Using r2SCAN in VASP, we search for the biaxial strain in the (010) plane at which the mean nearest-neighbour distance of TaNbN2 (Cm) comes to 2.0463 Å, allowing a deviation of 0.0005 Å. We can run the calculation only at -3, -2, -1 and 0 %.

We start the search at 0 %, which gives 2.0526 Å. So far the value is too high. Given that stretching a crystal usually moves its atoms apart, the search turns to -2 %, where the calculation yields 2.0466 Å. With this value inside the tolerance, the search stops. It takes two runs in all.